We look for the pressure at which Tl6SiGeF14 (Cmmm) has a volume per atom of 15.674 Å³, within 0.090 Å³. All runs use r2SCAN in VASP. The available settings are limited to 0, 1.5, 3, 4.5 and 6 GPa.

At 0 GPa, the first run gives 16.735 Å³.

It is known that pressure lowers the volume per atom. With the value too high, the next setting is 3 GPa, and it gives 15.660 Å³. The result meets the target of 15.674 Å³ within tolerance, and the search is complete.